Setting the density of InTe (rock salt) by varying the strain along [111] under uniaxial stress

Calculations with PBEsol in GPAW are used to find a strain along [111] under uniaxial stress for InTe (rock salt). At that setting, the density should equal 6.911 g/cm³ within 0.005 g/cm³. Calculations are available only at the following settings: -2.4, -1.2, 0, +1.2 and +2.4 %.

We begin at +1.2 %. The result is 6.932 g/cm³. The current value is too high. We recall that stretching a crystal usually lowers its density. This points to +2.4 % as the next setting, and the calculation gives 6.909 g/cm³. The result is close enough to 6.911 g/cm³. The search is complete after two runs. If we interpolate between the runs, exactly 6.911 g/cm³ corresponds to about +2.30 %.